Among 14 crystals that contain gallium, one with a band gap of 2.33 eV within 0.08 eV is sought. Each candidate is calculated separately using HSE06+D4 in the unnamed code. The calculations used crystal structures relaxed with r2SCAN.

Known values of mean atomic mass for each candidate are given in the table.

```
candidate,structure,mean atomic mass (u)
Ga3AsN2,Cmc2_1,52
AlGa3Sb3As,Cm,85
Ga2AsN,Cm,57
Ga2SbAs,P3m1,84
Ga2In3As5,R3m,86
GaAlP2,P-4m2,40
Ga6As5N,P31m,67
AlGa3AsP3,Cm,50
GaAs,wurtzite,72
GaN,wurtzite,42
Al2Ga2As3P,Fmm2,56
AlGaAsP,I2_12_12_1,51
Al2Ga2AsP3,Fmm2,45
GaAlAs2,P-4m2,62
```

The choice was guided by earlier results for crystals that contain gallium, in which a higher mean atomic mass mostly comes with a smaller band gap.

1. The first candidate is Ga2AsN, with a band gap of 1.31 eV.
2. The result is too low, so a crystal with a lower mean atomic mass is chosen next: GaAlP2, with 40 u. It gives 2.30 eV.

The result for GaAlP2, 2.30 eV, meets the target of 2.33 eV. In total two runs were needed.